Target: a change in volume per atom of -1.44 % (within 0.20 %) for BaSrZrHfO6 (Pmmm). The pressure is varied and each setting is calculated with PBEsol in VASP 6.6.1. Calculations are available only at 2.5, 5, 7.5 and 10 GPa.

First run: 10 GPa, giving -5.13 %.
Because the first run, at the end of the range, gave too low a value, all remaining candidates lie on one side. The next is 5 GPa, with a result of -2.74 %.
A linear estimate through the last two points gives about 2.3 GPa, so the next run is at 2.5 GPa. It yields -1.42 %.
With this run the target of -1.44 % is reached within the tolerance, after three runs in all.